For Mg4HfSiO8 (C2/m), the volume per atom is to be brought to 11.042 Å³ within 0.010 Å³ by choosing the strain along [010] under uniaxial stress. Runs use PBE in VASP. Runs are possible only at -2, -1, 0, +1 and +2 %.

Starting at 0 %, the value comes out at 10.955 Å³. The value so far is too low. Since stretching a crystal usually gives it more volume, the next setting is +1 %, on the side this points to. It gives 11.002 Å³. Drawing a straight line through the last two results puts the target near +1.9 %. At +2 %, the nearest available, the value is 11.047 Å³. The result is within the tolerance. The search is complete after three runs.